Screening crystals that contain gold for a target net spin moment per atom

Using the unnamed code and PBE, the net spin moment per atom of 12 crystals that contain gold is calculated candidate by candidate until one reaches 0.16 μB within 0.04 μB.

The volume per atom of each candidate is known from earlier calculations and is listed in the table below.

| candidate | structure | volume per atom (Å³) |
|---|---|---|
| Co3NiAu2Sn2 | Fmmm | 14.8 |
| CoAu3 | Cu3Au type | 16.7 |
| MnAuSb | I-4m2 | 22.3 |
| Cr2CoAuO4 | C2/m | 11.6 |
| MgCoAu | Amm2 | 15.8 |
| In2CoAu6Pd | P3m1 | 20.0 |
| Co2Au | I4/mmm | 13.4 |
| FeAuTeO | Cmme | 19.3 |
| Ni2AgAu | C2/m | 14.5 |
| TiAu | WC type | 17.5 |
| Co2Au4Pd3Sb3 | P3m1 | 20.1 |
| FeAuSO | Cmme | 15.5 |

Earlier results for crystals that contain gold show that those with a larger volume per atom mostly have a smaller net spin moment per atom. This guides the choice of the next candidate. The first candidate is Ni2AgAu, whose net spin moment per atom comes out as 0.21 μB. To bring the result down, the search picks a crystal with a larger volume per atom: Co3NiAu2Sn2 (14.8 Å³). It gives 0.18 μB. Here we have found the crystal in question, and no further run is needed.